### A search over share of S replaced by Se for a given lattice parameter c in Ta3S4 (C2/m)

For Ta3S4 (C2/m), we look for the share of S replaced by Se that brings the lattice parameter c to 6.08 Å, allowing a tolerance of 0.02 Å. Each run is a calculation with PBE in the unnamed plane-wave code. The calculations are limited to a fixed set of settings, namely 0, 25, 50, 75 and 100 %, and no values in between are available.

At 25 %, the starting point, the result is 6.18 Å. The result lies above the target, and one run alone does not tell us the direction. At 50 % we get 6.23 Å. We moved further from the target with that step. At 0 %, on the opposite side, the result is 6.08 Å. With this the target of 6.08 Å is reached within the tolerance, and the search ends after three runs.